For TiMoTe2Se2 (P-6m2), the question is which biaxial strain in the (0001) plane brings the strain normal to the plane to 1.052 %, within 0.090 %. Runs with PBE+D3(BJ) in VASP settle it. We are restricted to the settings -1.6, -0.8, +0.8 and +1.6 %, since these are the only ones for which calculations can be run.

The search starts at +1.6 %, where the calculation gives -0.770 %. It helps here to recall that a crystal that is stretched in a plane usually gets thinner across it. The value obtained so far is too low, so the next run uses -0.8 %, on the side this indicates, and yields 0.442 %. A linear estimate from the last two runs places the target near -2.01 %. We take the nearest available setting, -1.6 %, and obtain 1.016 %. This is close enough to the target, and no further run is needed.